# Screening crystals of space group Pmm2 by mean nearest-neighbour distance

From 12 crystals of space group Pmm2, find one with a mean nearest-neighbour distance of 1.93 Å, to within 0.04 Å. Candidates are calculated singly with PBE in CP2K.

Already available for every candidate is its mean atomic mass:

\begin{tabular}{lr}
\hline
candidate & mean atomic mass (u) \\
\hline
KYPt2Bi2 & 156.02 \\
SnPbSe2 & 120.96 \\
TaMoN2 & 76.23 \\
TaNbAsP & 94.94 \\
Ti2Ta2Si3Ge & 76.81 \\
VMoN2 & 43.73 \\
Zr2TeN & 81.01 \\
ScTaSn2O6 & 55.93 \\
Li2TaNbO6 & 38.37 \\
Zr4Hf3Si & 116.06 \\
LaInPtSi2 & 101.00 \\
NbMoN2 & 54.22 \\
\hline
\end{tabular}

Earlier results for crystals of space group Pmm2 show that those with a higher mean atomic mass mostly have a larger mean nearest-neighbour distance. This guides the choice of the next candidate.

1. For TaNbAsP, the first candidate, the calculation gives 2.56 Å.
2. Too high. Next is Li2TaNbO6, chosen for its lower mean atomic mass of 38.37 u, and it gives 1.94 Å.

Since this result meets the target within the tolerance, this crystal is the answer.